### Dependence of the volume per atom of Cs6Br4O (R-3c) on biaxial strain in the (10-10) plane

This experiment determines, with PBEsol in VASP 6.6.1, the biaxial strain in the (10-10) plane at which Cs6Br4O (R-3c) has a volume per atom within 0.050 Å³ of 40.844 Å³. Only the settings -2.25, -1.5, -0.75 and 0 % are available for the calculations.

At 0 % the first result is 41.604 Å³. The current result is too high. It is known that stretching a crystal usually gives it more volume, so the search moves to -0.75 %, where the value is 41.218 Å³. The last two runs, joined by a straight line, place the target at about -1.48 %. At -1.5 %, the nearest setting available, the result is 40.854 Å³. The value is within the tolerance, which ends the search after three runs.